Calculations with LDA, run in GPAW 26.7.0, are used to find the pressure at which GaSb (zinc blende) has a lattice parameter a of 5.9542 Å to within 0.0060 Å. Only the following settings can be calculated: 0, 1, 2, 3 and 4 GPa.

At 0 GPa, the first result is 6.0472 Å. Because pressure usually shortens the lattice parameters, a value that is too high points towards 1 GPa. That setting yields 6.0140 Å. A linear estimate from the last two runs puts the target near 2.8 GPa. The closest setting available, 3 GPa, gives 5.9538 Å. That meets the target of 5.9542 Å within the tolerance, and the search stops after three runs.